To find where the volume per atom of Ga4SnSe7 (Pc) equals 26.074 Å³ within 0.010 Å³, we vary the strain along [001] under uniaxial stress and calculate each setting with PET-OMAD-S in UPET 0.3.1. We compute this quantity only at -1, -0.5, 0, +0.5 and +1 %.

At 0 %, the calculation yields 26.218 Å³. So far the value is too high. The known trend that stretching a crystal usually gives it more volume points toward −0.5 %, and the run there produces 26.144 Å³. A straight line through the last two runs reaches the target at about −0.97 %. The nearest available setting, −1 %, gives 26.072 Å³. With this value inside the tolerance around the target of 26.074 Å³, the search concludes.

The table below lists all runs described above in the order in which we performed them.

| strain (%) | volume per atom (Å³) |
|---|---|
| 0 | 26.218 |
| −0.5 | 26.144 |
| −1 | 26.072 |